Which of 12 crystals that contain scandium attains a maximum zone-centre phonon frequency without LO shift of 527.9 cm⁻¹, within a tolerance of 10.0 cm⁻¹? Candidates are calculated in turn, at the PBE+D3(BJ) level in the unnamed code.

The volume per atom of every candidate is already known from previous calculations. The values are as follows.

```json
[
  {"candidate": "Sc2I3Br3", "structure": "R3", "volume per atom (Å³)": 33.69},
  {"candidate": "ScAgO2", "structure": "P4/mmm", "volume per atom (Å³)": 14.00},
  {"candidate": "ScInTe3", "structure": "P3m1", "volume per atom (Å³)": 33.55},
  {"candidate": "ScTaCl8", "structure": "P2", "volume per atom (Å³)": 26.65},
  {"candidate": "Sc2Br3Cl3", "structure": "R3", "volume per atom (Å³)": 27.96},
  {"candidate": "ScGaTe3", "structure": "P3m1", "volume per atom (Å³)": 30.60},
  {"candidate": "ScCuCl4", "structure": "P2/m", "volume per atom (Å³)": 22.24},
  {"candidate": "ScSbTe2Se", "structure": "R3m", "volume per atom (Å³)": 27.74},
  {"candidate": "ScNbS4", "structure": "P-6m2", "volume per atom (Å³)": 19.32},
  {"candidate": "ScNbCl8", "structure": "P2", "volume per atom (Å³)": 26.47},
  {"candidate": "ScBiS2O", "structure": "P4/nmm", "volume per atom (Å³)": 19.78},
  {"candidate": "ScVCl8", "structure": "P2", "volume per atom (Å³)": 24.90}
]
```

Earlier results for crystals that contain scandium show that those with a larger volume per atom mostly have a lower maximum zone-centre phonon frequency without LO shift, and this guides the choice of candidate.

1. The first candidate is ScInTe3, whose maximum zone-centre phonon frequency without LO shift comes out at 287.9 cm⁻¹.
2. The value lies below the target, and ScNbS4, whose volume per atom of 19.32 Å³ is smaller, is tried next. The result is 372.9 cm⁻¹.
3. Being too low, the result points towards a smaller volume per atom. The choice falls on ScAgO2 (14.00 Å³), which gives 529.0 cm⁻¹.

The target of 527.9 cm⁻¹ is reached by ScAgO2, at 529.0 cm⁻¹, after three runs in all.